I looked for the biaxial strain in the (001) plane at which YHfC4 (Pmmm) has a strain normal to the plane of -0.411 %, within 0.030 %. The runs used PET-OMat-S in UPET 0.3.1. Keep in mind that the settings are limited to -1, -0.5, +0.5 and +1 %.

First I tried -1 %. The result was 0.270 %. We are too high at this point. It is known that a crystal that is stretched in a plane usually gets thinner across it. That points to +0.5 %, which gives -0.212 %.

A straight line through the two latest results hits the target near +1.12 %. The nearest setting is +1 %, and there the result was -0.412 %. This lies within the tolerance of the target. The search took three runs.